To find the biaxial strain in the (0001) plane at which Pt (hcp) has a volume per atom of 16.512 Å³ (within 0.030 Å³), I ran a series of MACE-MPA-0 calculations with MACE 0.3.16. Runs are only possible at 0, +1.5, +3 and +4.5 %, so the answer has to come from one of those settings.

Starting at +1.5 %, the calculation yields 16.105 Å³.

At this point the result is too low. We know that stretching a crystal usually gives it more volume, so the search moves to +4.5 %, and that run gives 16.503 Å³.

That falls within the tolerance, so no further runs are needed.